# Adjusting pressure to reach a set density for BaZrAl2O6 (P4/mmm)

For BaZrAl2O6 (P4/mmm), the pressure giving a density of 5.96 g/cm³ within 0.01 g/cm³ is sought by calculation (PBE, SIESTA 5.4.2). The calculations can be done at 0, 2.5, 5 and 10 GPa and at no other settings.

The first calculation, at 0 GPa, yields 5.81 g/cm³. The value is too low. Pressure raises the density, so the search moves to 5 GPa, which gives 5.96 g/cm³. That meets the target 5.96 g/cm³ within tolerance. Search stopped after two runs.